**Which biaxial strain in the (100) plane gives ZnSiO3 (Ibam) the mean nearest-neighbour distance I wanted**

Here the goal is a mean nearest-neighbour distance of 1.6991 Å for ZnSiO3 (Ibam), to within 0.0004 Å, by adjusting the biaxial strain in the (100) plane. I did the calculations with MACE-MPA-0 in MACE 0.3.16. Runs are only possible at -2, -1, 0, +1 and +2 %, so I'll stick to those.

First I tried 0 %. That gives 1.7030 Å. At this point the value is too high. Since stretching a crystal usually moves its atoms apart, I moved to −2 %, which gave 1.6980 Å. The target falls between −2 % and 0 %. At −1 %, between them, I get 1.6998 Å. The target of 1.6991 Å lies between the results for −2 % and −1 %, which are neighbouring settings, but neither result is within the tolerance. The closer one is −1 %, with 1.6998 Å. A straight line between the two results reaches the target at about −1.4 %.

To sum up, here is each run in the sequence I carried them out:

| strain (%) | mean nearest-neighbour distance (Å) |
|---|---|
| 0 | 1.7030 |
| −2 | 1.6980 |
| −1 | 1.6998 |